# Selection from crystals of space group Pm-3m by shear modulus

Using UPET 0.3.1 with PET-OMAD-S, the shear modulus was computed candidate by candidate to find which of 16 crystals of space group Pm-3m comes to 106.6 GPa within 4.0 GPa. The mean nearest-neighbour distance of each candidate, known from earlier calculations, is listed in the following table.

| candidate | mean nearest-neighbour distance (Å) |
|---|---|
| Cs3KI4 | 3.76 |
| Y4PS3 | 2.75 |
| Mg4Te3S | 2.88 |
| Ca3SbN | 2.60 |
| CaMg3O4 | 2.20 |
| Ge3PbSe4 | 2.87 |
| Cs3RbI4 | 3.78 |
| Sc3TlC | 2.44 |
| Sc4Se3N | 2.60 |
| Li8SeS3 | 2.47 |
| Na4Br3Cl | 2.93 |
| BaCa3S4 | 2.94 |
| Ba3PbF8 | 2.61 |
| La4P3Se | 3.00 |
| NbO | 2.10 |
| Sc3AlPb | 2.74 |

Among crystals of space group Pm-3m, a larger mean nearest-neighbour distance has mostly gone with a lower shear modulus in earlier results, and the choice of candidates follows this trend.

Calculation starts with Sc4Se3N, which gives 59.8 GPa.

Below target. Next is CaMg3O4, chosen for its smaller mean nearest-neighbour distance (2.20 Å), with the result 107.3 GPa.

Because this result lies within the tolerance, this crystal is the one sought, identified after two runs.